Finding the strain along [001] under uniaxial stress that gives AlGaIn2Sb2As2 (Cm) its desired mean nearest-neighbour distance

Calculations with r2SCAN, performed in VASP 6.6.1, are used to locate the strain along [001] under uniaxial stress at which AlGaIn2Sb2As2 (Cm) has a mean nearest-neighbour distance of 2.568 Å, within 0.001 Å. Within this study, a crystal can be computed at -1.6, -0.8, 0, +0.8 and +1.6 % only.

A first calculation at 0 % yields 2.564 Å. It is well established that stretching a crystal usually moves its atoms apart. As the current result was too low, the setting +1.6 % was the sensible next choice, and it returned 2.572 Å. A straight line through the previous two results meets the target at approximately +0.80 %. Running at the nearest available setting, +0.8 %, gives 2.568 Å. That is within the tolerance. The answer is +0.8 %, where the calculation gives 2.568 Å.